## AlAuSe2 (single layer): solving for the biaxial strain in its plane that yields a given maximum zone-centre phonon frequency without LO shift

This search looks for the biaxial strain in its plane that brings the maximum zone-centre phonon frequency without LO shift of AlAuSe2 (single layer) to 386.88 cm⁻¹ within 0.90 cm⁻¹, using VASP with PBE. The set of settings that can be run is fixed to 0, +0.75, +1.5 and +3 %.

The first run, at 0 %, gives 391.69 cm⁻¹.

With the first run at the end of the range already too high, every remaining candidate lies on one side. The workflow picks +0.75 % and obtains 387.02 cm⁻¹. The result falls within the tolerance, which completes the search.